Here we search for the biaxial strain in the (0001) plane that gives SiGe2Sn (P31m) an in-plane stress of 1.61 GPa, within 0.30 GPa, using GFN1-xTB in tblite. Keep in mind that runs can be done at -3, -1.5, +1.5 and +3 % and nowhere in between.

Start with +3 %: the result is 3.19 GPa. The value is too high. Since more stretching needs more tensile stress, the next setting to try is −1.5 %, which gives −1.78 GPa.

A linear estimate from the last two runs points to about +1.6 %, so we run at +1.5 %, the closest setting, and get 1.64 GPa. The result is within the tolerance, so no more runs are needed. The search took three runs.